# Which of the crystals that contain gallium has the wanted maximum zone-centre phonon frequency without LO shift

Here is a search problem. Which of these 11 crystals that contain gallium has a maximum zone-centre phonon frequency without LO shift of 320.4 cm⁻¹ to within 20.0 cm⁻¹? We answer it with the unnamed plane-wave code at the r2SCAN+D3(BJ)-ATM level, one candidate after another.

We start from the volume per atom of the candidates, which earlier calculations provide:

```
candidate   structure  volume per atom (Å³)
GaS            P6_3mc                 21.71
AlGaAu2O4        R-3m                 11.50
GaSe              R3m                 24.73
Ga3InN4            Pm                 12.28
AlGaSe5           I-4                 24.47
Ga3AsP2          Imm2                 20.81
GaN          wurtzite                 11.30
Ga3InTeSe3       P3m1                 27.41
AlGaO3           C2/m                  9.96
GaP          wurtzite                 20.04
CaGaAsO        P6_3mc                 18.62
```

This trend holds for crystals that contain gallium in earlier results: a larger volume per atom mostly comes with a lower maximum zone-centre phonon frequency without LO shift. It helps us decide which candidate to try.

First up is GaS, with a result of 365.9 cm⁻¹. Since the result exceeds the target, the next candidate has a larger volume per atom. This is AlGaSe5 (24.47 Å³), which gives 386.1 cm⁻¹. The result for AlGaSe5 moved away from the target, against the rule of thumb. So the volume per atom is not all that counts here. Since the result exceeds the target, the next candidate has a larger volume per atom. This is Ga3InTeSe3 (27.41 Å³), which gives 296.5 cm⁻¹. A straight line through the last two results puts the target at a volume per atom of about 26.63 Å³. Of the remaining candidates, GaSe comes nearest (24.73 Å³), and it gives 309.6 cm⁻¹. This is within the tolerance. The answer is GaSe, with 309.6 cm⁻¹, found after four runs.